I looked for the biaxial strain in the (0001) plane at which the mean nearest-neighbour distance of Pb2SbBr (P3m1) reaches 3.109 Å, within 0.001 Å, by calculating it with PET-OMat-S in UPET. Only -0.75, 0, +0.75 and +1.5 % can be used as settings.

A first run at 0 % results in 3.118 Å.

The value so far is too high. Since stretching a crystal usually moves its atoms apart, I moved to -0.75 %, which gave 3.109 Å.

This falls within the tolerance, which ends the search after two runs.